### Biaxial strain in the (001) plane as a handle on the strain normal to the plane of HfTiIr2Si4 (Pm)

The task is to find the biaxial strain in the (001) plane that brings the strain normal to the plane of HfTiIr2Si4 (Pm) to −1.25 %, within 0.20 %, using PBEsol in the unnamed plane-wave code. The runs available to us cover -2, -1, +1 and +2 %, and nothing in between.

We start at +2 % and get −2.32 %. So far the result is too low. We know that a crystal that is stretched in a plane usually gets thinner across it. That points us to +1 %, which comes out at −1.17 %. That is within the tolerance, so we stop. If we interpolate between the runs, we'd hit exactly −1.25 % at roughly +1.07 %.